Goal: a band gap of 2.438 eV, within 0.100 eV, among 12 crystals that contain indium. The band gap comes from r2SCAN calculations in VASP 6.6.1, one candidate at a time.

The following table shows the mean nearest-neighbour distance of the candidates, as obtained in earlier calculations.

```
candidate	mean nearest-neighbour distance (Å)
GaIn5SbAs5 (P3m1)	2.61
In3Ag (P4/mmm)	3.07
GaInAsP (P222_1)	2.46
InBBi2 (R3m)	2.55
YScInN3 (Imm2)	2.30
In4Ni5Sn (Cm)	2.56
Al3InN4 (Amm2)	1.92
InCu2BSe4 (I-4)	2.24
Al2GaIn5Sb2P6 (Fmm2)	2.48
AlGaIn2SbAs3 (Pmm2)	2.55
InI (P6_3/mmc)	3.43
Zr2InB (P6_3/mmc)	2.59
```

For crystals that contain indium, those whose mean nearest-neighbour distance is larger have mostly had a band gap that is smaller, according to earlier results. That guides which candidate comes next.

First candidate: GaIn5SbAs5, with a band gap of 0.000 eV. Since the value is too low, a smaller mean nearest-neighbour distance is needed. InCu2BSe4 has 2.24 Å and gives 0.973 eV. The value falls short, so I move to Al3InN4, where the mean nearest-neighbour distance is smaller (1.92 Å). It gives 2.445 eV. So this is the crystal that fits the target of 2.438 eV. The search ends after three runs.